**Lattice parameter a of Nb3Pt (Pm-3n) as a function of pressure**

This section describes a search for the pressure that brings the lattice parameter a of Nb3Pt (Pm-3n) to 5.097 Å, within a tolerance of 0.003 Å. All runs used PBEsol in VASP 6.6.1. The setting can take only the values 0, 2, 4, 6 and 8 GPa, and no other values were available for the calculations.

The search begins at 0 GPa, with a result of 5.127 Å. At this point the value is too high. It is known that pressure usually shortens the lattice parameters. Following this, we chose 2 GPa, which gives 5.112 Å. Fitting a straight line to the last two points gives an estimate of about 4.0 GPa. The next run is at the nearest available setting, 4 GPa, and gives 5.097 Å. The result falls within the tolerance, which completes the search after three runs.